### Which of the crystals of four elements has the estimated Vickers hardness we want

We're looking through 10 crystals of four elements for an estimated Vickers hardness of 3.6 GPa, with a tolerance of 0.4 GPa. The estimated Vickers hardness of each candidate is calculated with PET-MAD-S 1.6 in UPET as we go.

From earlier calculations we already know the formation energy of each candidate:

\begin{tabular}{lr}
\hline
candidate & formation energy (eV/atom) \\
\hline
Al6SbAs2P3 (Pm) & -0.5781 \\
GaIn2As2P (P3m1) & -0.3720 \\
Al2Ga3InN6 (P31m) & -0.8999 \\
Al2GaIn2N5 (Cm) & -0.7942 \\
GaIn3Sb2As2 (Fmm2) & -0.2844 \\
AlIn4As4P (R3m) & -0.4106 \\
AlGa2AsP2 (P3m1) & -0.5593 \\
In4SbAs2P (R3m) & -0.3157 \\
Al2GaSb2P (Imm2) & -0.3282 \\
Ga2InB2As5 (I-4m2) & -0.0790 \\
\hline
\end{tabular}

We can lean on earlier results here. For crystals of four elements, a higher formation energy mostly comes with a lower estimated Vickers hardness.

1. The first candidate is Al2GaSb2P, and it gives 5.0 GPa.
2. That is too high, so a crystal with a higher formation energy comes next: GaIn3Sb2As2, with a formation energy of -0.2844 eV/atom. It gives 3.8 GPa.

So this is the crystal we were looking for.